The aim is to find the pressure that brings the Fermi velocity of Nb (bcc) to 5.96 ×10⁵ m/s, with a tolerance of 0.02 ×10⁵ m/s. Runs were done with PBEsol in ABINIT 10.8.3. Runs can only be performed at the following settings: 0, 4, 8 and 12 GPa.

At 0 GPa, a value of 5.73 ×10⁵ m/s is obtained. The first run was made at an extreme of the available settings, and its result was too low. Only settings on one side therefore remain, so 4 GPa was tried next. This gave 5.84 ×10⁵ m/s. The linear estimate based on the last two points is about 8.4 GPa. Since 8 GPa is the nearest setting that can be used, it was run next and yields 5.95 ×10⁵ m/s. The target is reached at 8 GPa, where 5.95 ×10⁵ m/s is obtained. This took three runs.